We want the biaxial strain in the (001) plane at which InP (zinc blende) has a volume per atom of 25.6 Å³, give or take 0.1 Å³. The runs below use Vashishta in LAMMPS 22 Jul 2025. You can't pick an arbitrary value here. Runs are possible only at -3, -1.5, 0, +1.5 and +3 %.

The run at 0 % is the starting point, and it yields 25.3 Å³. At this point the result is too low. The physics helps here: stretching a crystal usually gives it more volume. So +1.5 % is the sensible next step, and it returns 25.6 Å³. That meets the target within the tolerance, and the search ends here.